The aim was to find the biaxial strain in the (0001) plane that brings the mean nearest-neighbour distance of Ta4NbC5 (R-3m) to 2.234 Å, within a tolerance of 0.002 Å, on the basis of LDA calculations carried out in VASP. Runs can be carried out only at 0, +1, +2 and +3 %, with no intermediate settings.

A first calculation at 0 % gives a value of 2.210 Å. So far the value is too low. It is known that stretching a crystal usually moves its atoms apart, and the search therefore continues with +1 %, for which we obtain 2.219 Å.

From a straight line through the last two points, the target should lie at roughly +2.7 %. The run at +3 %, the nearest setting available, yields 2.238 Å. The results at +1 % and +3 % enclose the target, so we continued at +2 % between them, which gives 2.228 Å. Between the neighbouring settings +2 % and +3 %, the result passes through the target of 2.234 Å, yet neither of them lies within the tolerance. The setting +3 % comes closest, giving 2.238 Å, and a straight line between the two results reaches the target at about +2.6 %.

A full record of these runs, arranged in the order in which they were performed, is given in the table that follows.

| strain (%) | mean nearest-neighbour distance (Å) |
|---|---|
| 0 | 2.210 |
| 1 | 2.219 |
| 3 | 2.238 |
| 2 | 2.228 |